## Dependence of the shear modulus of BeTe (zinc blende) on the share of Te replaced by S

Calculations with PBEsol, performed in VASP 6.6.1, are used to find the share of Te replaced by S at which BeTe (zinc blende) has a shear modulus of 50 GPa, allowing a deviation of 1 GPa. Calculations are available only at the settings 0, 25, 50, 75 and 100 %.

Starting at 100 %, the calculation produces 66 GPa. First run: extreme setting, value too high. Only the settings on one side remain, so 75 % comes next. Result: 57 GPa. A straight line through the last two runs reaches the target at about 56 %. The nearest available setting is 50 %, which gives 50 GPa. The target is met at 50 %, where the calculation gives 50 GPa. This took three runs.